This search looks for the pressure giving BaZrO3 (cubic perovskite) a mean nearest-neighbour distance of 2.2713 Å, with a tolerance of 0.0010 Å. Each run is a PET-OMat-S calculation in UPET 0.3.1. Runs can only be done at 0, 1.5, 3 and 4.5 GPa. Nothing in between is available.

The first run, at 0 GPa, gives 2.2928 Å. 3 GPa was chosen next because pressure usually brings the atoms closer together and the last value was too high. It comes out at 2.2781 Å.

By a linear estimate the target sits at about 4.4 GPa, so the next run is at the nearest available setting, 4.5 GPa. Result: 2.2712 Å. That is near enough to 2.2713 Å. Search finished after three runs.